Finding a crystal with a chosen refractive index at 589 nm with excitons among crystals that contain magnesium

The question is which of 10 crystals that contain magnesium has a refractive index at 589 nm with excitons of 1.92, within 0.02. The refractive index at 589 nm with excitons is calculated for one candidate at a time with G0W0+BSE in VASP. The structures used here come from an earlier relaxation with r2SCAN.

Already known for all candidates is the mean atomic mass. It appears in the table.

```
candidate          mean atomic mass (u)
MgTe (P4_2/mnm)                    76.0
MgO (CsCl type)                    20.2
MgO (zinc blende)                  20.2
MgF2 (rutile)                      20.8
MgZnO2 (P4/mmm)                    30.4
Mg2TaAlO6 (Fm-3m)                  35.3
MgO (P4_2/mnm)                     20.2
Mg2SeS (P-4m2)                     39.9
MgTa2O6 (C2/m)                     53.6
MgS (P4_2/mnm)                     28.2
```

This search draws on earlier results for crystals that contain magnesium. In those, the refractive index at 589 nm with excitons was mostly higher when the mean atomic mass was higher. The next candidate is chosen accordingly. First, MgO (zinc blende) is calculated. It gives 1.74. A result that is too low calls for a higher mean atomic mass. The candidate MgZnO2 has 30.4 u. It yields 1.93. This crystal meets the target of 1.92. The search ends here.